Which share of Sb replaced by As gives GaSb (zinc blende) the wanted density

The question for GaSb (zinc blende) is which share of Sb replaced by As gives a density of 5.270 g/cm³ within 0.010 g/cm³. Runs with MACE-MPA-0 in MACE settle it. We can run the calculation at 0, 25, 50, 75 and 100 %, but not at any other setting.

Starting from 0 %, the calculation returns 5.329 g/cm³.

Run one was made at the edge of the available settings. Its value was too high, which leaves settings on one side only. Setting 25 % comes next and gives 5.277 g/cm³. With this, the target is met and the search is complete.